Biaxial strain in the (0001) plane and the minimum direct gap of Al7As5P2 (R3m)

The question here is at which biaxial strain in the (0001) plane the minimum direct gap of Al7As5P2 (R3m) comes within 0.010 eV of 1.909 eV. I answered it with PBE calculations in VASP 6.6.1. My runs can be set up at -1, -0.5, 0, +0.5 and +1 % and nowhere else.

A first calculation at 0 % gives 1.955 eV. The value is too high. With a single run the direction is not yet clear, so I tried +0.5 % next, which gives 1.903 eV. I accepted this value, since it lies within the tolerance, and made no further runs.